# Selecting from bismuth-doped crystals by substitution energy

The candidates are 12 bismuth-doped crystals. The goal is a substitution energy of 1.3 eV, within 0.2 eV. Each candidate is calculated separately with PBE+D3(BJ) in VASP.

Earlier calculations provide the starting data. The table lists the change in volume per atom for each candidate.

```
candidate  crystal structure                                                                 defect  change in volume (%)
TiMoSe4                P-6m2                                             Bi-doped, cell of 24 atoms                 5.391
HfSeS                   P3m1                                             Bi-doped, cell of 45 atoms                 1.417
HfPtSnSe6               P3m1                                             Bi-doped, cell of 36 atoms                 0.571
HfTiSn2S8                 Cm                                             Bi-doped, cell of 24 atoms                 1.669
ZrTe2              CdI2 type  Bi-doped, −0.75% biaxial strain in the (0001) plane, cell of 27 atoms                 0.136
ZrHfS4                  C2/m                                             Bi-doped, cell of 36 atoms                 0.940
TiSeS                   P3m1                                             Bi-doped, cell of 36 atoms                 1.141
WMo3Se7S                P3m1                                             Bi-doped, cell of 36 atoms                 1.241
NbMoS4                  Pmma                                             Bi-doped, cell of 24 atoms                 4.378
ZrPdWS6                   Cm                                             Bi-doped, cell of 27 atoms                 1.617
PtSnSe2S2               P3m1                                             Bi-doped, cell of 36 atoms                 0.435
TaNbW2S8                Pmm2                                             Bi-doped, cell of 24 atoms                 5.390
```

Among bismuth-doped crystals, a larger change in volume per atom mostly goes with a higher substitution energy. The search uses this to choose the next candidate.

Candidate one is Bi-doped ZrHfS4. It yields 4.9 eV. The value is too high. Bi-doped ZrTe2 is calculated next, because its change in volume per atom of 0.136 % is smaller. The result is 1.3 eV. The target of 1.3 eV is met by this crystal. The search stops after two runs.